The aim is the biaxial strain in the (001) plane giving SiGe2SnO8 (Pm) a minimum direct gap of 1.67 eV, within 0.01 eV, found by PBEsol calculations in VASP. The runs are restricted to -1, -0.5, 0, +0.5 and +1 %.

The first run, at 0 %, gives 1.71 eV. The result exceeds the target, and a single run fixes no direction, so a trial at +0.5 % is made, giving 1.65 eV. Between the neighbouring settings 0 % and +0.5 %, the result passes 1.67 eV, but neither setting comes within the tolerance. +0.5 % comes closest, with 1.65 eV. A linear estimate puts the target at about +0.33 %.